For MoS2 (R3m), the biaxial strain in the (0001) plane giving a minimum direct gap of 2.16 eV, within 0.01 eV, is located through G0W0@PBEsol calculations in VASP. The calculations used structures previously relaxed with PBE+D3(BJ). The available settings are limited to -1, -0.5, 0 and +1 %. No other values can be run.

A first calculation at −1 % yields 2.44 eV. The first run already used a setting at the end of the range, and its value came out too high. That leaves only the settings on one side of it, so the next run uses −0.5 %. It gives 2.37 eV. A linear estimate from the last two runs puts the target at about +1.00 %. The run at +1 %, the closest setting, gives 2.16 eV. This is close enough to 2.16 eV. The search is complete.